Which of 13 crystals of three elements has a transverse speed of sound of 1.537 km/s, within 0.090 km/s? To find out, I calculated the transverse speed of sound with PBEsol in VASP for one candidate after another.

For reference, this table shows the volume per atom of each candidate from earlier calculations.

| candidate | structure | volume per atom (Å³) |
|---|---|---|
| Sn2SbCl | P-6m2 | 29.401 |
| KYF4 | R-3m | 15.665 |
| Na9Sb2P | Immm | 24.196 |
| Na8SeS3 | Pm-3m | 23.520 |
| KAgCl2 | P4/mmm | 24.502 |
| Cu4IBr3 | P-43m | 22.925 |
| SrHfCu10 | P6/mmm | 14.223 |
| Sr3BiN | Pm-3m | 27.793 |
| Mg3PbSe4 | P-43m | 29.065 |
| HfTa3B8 | P6/mmm | 9.197 |
| AlGa2P3 | I-4m2 | 20.232 |
| InCu2Ag | P-3m1 | 15.665 |
| Li2CuAs | P6_3/mmc | 14.577 |

In my earlier results for crystals of three elements, those with a larger volume per atom mostly have a lower transverse speed of sound. I used this to guide the choice, but only within crystals of three elements. For the first candidate, Sr3BiN, I obtained 2.612 km/s. Too high. I picked Sn2SbCl next, with a larger volume per atom of 29.401 Å³, and obtained 1.504 km/s. That matches the target of 1.537 km/s within the tolerance, which makes this crystal the one sought. The search took two runs.